Work function among films with (100) faces

We look among 13 films with (100) faces for one with a work function of 4.498 eV, within 0.040 eV. Each candidate is calculated separately with PBEsol in VASP 6.6.1. Previous calculations have already given the mean nearest-neighbour distance of all candidates, summarised below.

| candidate | crystal structure | film | mean nearest-neighbour distance (Å) |
|---|---|---|---|
| RuS2(100) | Pnnm | 9.0 Å | 2.1940 |
| NiPtSi2(100) | Pmn2_1 | 10.5 Å | 2.3091 |
| LiAg3(100) | I4/mmm | 4.0 Å | 2.7433 |
| V3Co2RuSi3(100) | Imm2 | 5.8 Å | 2.2781 |
| In2WMoAs2(100) | C2/m | 4.7 Å | 2.7342 |
| HfTiSi2(100) | Pmn2_1 | 3.7 Å | 2.5107 |
| K5Sr2Bi3(100) | I4/mmm | 8.6 Å | 3.4802 |
| Sn7Se5S2(100) | C2/m | 8.4 Å | 2.7228 |
| Co6Pd(100) | C2/m | 7.8 Å | 2.3551 |
| InNi2Bi(100) | Pmn2_1 | 4.0 Å | 2.4956 |
| HfNi2Pt2W(100) | – | 8 Å, Pt at the surface | 2.5582 |
| InAu2Sb(100) | Pmmn | 4.4 Å | 2.7585 |
| TiSi(100) | Cmmm | 12.7 Å | 2.6097 |

Earlier results for films with (100) faces show that those with a larger mean nearest-neighbour distance mostly have a smaller work function. We use this to decide which candidate to try next.

1. The first candidate is TiSi(100), and its work function comes out as 3.893 eV.
2. The result is below target, so V3Co2RuSi3(100), with a smaller mean nearest-neighbour distance of 2.2781 Å, is next. It gives 4.510 eV.

This crystal matches the target of 4.498 eV, and the search ends after two runs.